The question here concerns TaWAs2Cl2 (P-6m2): for what pressure is its density of states near the Fermi level equal to 0.480 states/eV per atom, within 0.005 states/eV per atom? I address it with r2SCAN+D3(BJ), as implemented in the unnamed plane-wave code. The available data are limited to the settings 0, 2, 4, 6 and 8 GPa.

At 2 GPa, the starting point, the result is 0.509 states/eV per atom.

The result exceeds the target. To learn which way to proceed, I ran a second calculation at 0 GPa, with the result 0.538 states/eV per atom.

Drawing a straight line through the two most recent points, I expect the target at about 4.0 GPa. The nearest setting I can use is 4 GPa, giving 0.483 states/eV per atom.

This meets the target of 0.480 states/eV per atom within the tolerance, which concludes the search.